### Picking a crystal by effective electron mass from crystals that contain aluminium

I look among 12 crystals that contain aluminium for one with an effective electron mass of 0.297 mₑ, to within 0.050 mₑ. Each candidate is calculated in turn with PBE in Quantum ESPRESSO. Earlier calculations give the following minimum direct gap for the candidates:

| candidate | minimum direct gap (eV) |
|---|---|
| Sc3AlO6 (Cm) | 3.82 |
| Al2BAsN4 (Pm) | 2.36 |
| AlInB2N4 (P-4m2) | 1.74 |
| Sc5AlN6 (P31m) | 0.77 |
| K4LiAlF8 (C2/m) | 5.73 |
| Al2GaInO6 (P-3m1) | 2.63 |
| K2ZrAlBO6 (R3m) | 3.49 |
| Al3GaInN5 (R3m) | 1.19 |
| ScAlGaN3 (Imm2) | 2.07 |
| Lu2ScAlO6 (R3) | 4.81 |
| Ba3AlPO7 (P6_3mc) | 3.38 |
| NbAlO4 (I4_1/a) | 3.06 |

Among crystals that contain aluminium, a larger minimum direct gap has mostly gone with a larger effective electron mass in earlier results, so I let the minimum direct gap guide my choice.

I start with Ba3AlPO7: 0.515 mₑ. Too high, so next a crystal with a smaller minimum direct gap: Al2GaInO6, at 2.63 eV. It gives 0.278 mₑ. It matches 0.297 mₑ within the tolerance, so this is the crystal I wanted.